Among 13 crystals that contain fluorine, one with a minimum direct gap of 7.44 eV, within 0.30 eV, is wanted. Calculations with G0W0@PBEsol in VASP treat one candidate at a time. A separate relaxation with PBEsol supplied the crystal structures.

The candidates and their known mean atomic masses appear in the table.

| candidate | mean atomic mass (u) |
|---|---|
| CsMgF3 (cubic perovskite) | 42.8 |
| LaOF (R-3m) | 58.0 |
| MgF2 (Pa-3) | 20.8 |
| CaLiAlF6 (P312) | 20.9 |
| CsHClF (Ima2) | 47.1 |
| CsKNiF6 (F-43m) | 38.3 |
| GaF3 (R-3c) | 31.7 |
| KMgF3 (cubic perovskite) | 24.1 |
| AlF3 (R-3c) | 21.0 |
| ZrHfN2F2 (P-4m2) | 56.0 |
| LiZnAlF6 (P312) | 23.7 |
| CaClF (P4/nmm) | 31.5 |
| InF3 (R-3c) | 43.0 |

Among crystals that contain fluorine, a higher mean atomic mass has in earlier results mostly gone together with a smaller minimum direct gap. The search draws on this tendency.

The first candidate is LaOF. Its minimum direct gap comes out as 6.88 eV. The result falls short of the target. We therefore turn to ZrHfN2F2, whose mean atomic mass of 56.0 u is lower. Its value is 5.03 eV. Against the rule of thumb, ZrHfN2F2 lies further from the target than before. The mean atomic mass is therefore not the only influence. The search goes on. Since the value is too low, the next candidate should have a lower mean atomic mass. For InF3 (43.0 u), the result is 7.48 eV. The tolerance is satisfied. The search ends with this crystal.